### Searching crystals that contain phosphorus for a chosen band gap

Which of 10 crystals that contain phosphorus has a band gap of 1.8 eV, within 0.2 eV? We calculated the band gap one candidate at a time with PBE in CP2K. The geometries used here come from earlier relaxations with PBEsol.

Below, each candidate is shown with its known mean atomic mass.

| candidate | mean atomic mass (u) |
|---|---|
| MgNi2P (Pnma) | 43 |
| Al3InAs2P2 (R3m) | 51 |
| Ga2PN (P-4m2) | 46 |
| MnCrSbP (P3m1) | 65 |
| ZnPbPF (P4/nmm) | 81 |
| AlIn2Sb2P5 (Cm) | 66 |
| BaZrP2O8 (P-3m1) | 35 |
| LiPO3 (R-3c) | 17 |
| RbHf2PCl6 (P4/mmm) | 69 |
| ScAlP2 (P3m1) | 33 |

In earlier results for crystals that contain phosphorus, the band gap was mostly smaller where the mean atomic mass was higher. The search uses this as a guide. Starting with Al3InAs2P2, we obtain 1.5 eV. This is too low, so we turned to a crystal with a lower mean atomic mass: MgNi2P, whose mean atomic mass is 43 u, gives 0.0 eV. The outcome for MgNi2P runs against the rule of thumb, showing that the mean atomic mass does not account for everything. The search continued. Since the result is too low, we chose LiPO3, whose mean atomic mass is lower at 17 u, and obtained 3.8 eV. Joining the last two results by a straight line suggests a mean atomic mass of roughly 31 u. The closest remaining candidate is ScAlP2, at 33 u, which yields 1.7 eV. The result falls within the tolerance, so this is the crystal the search was looking for.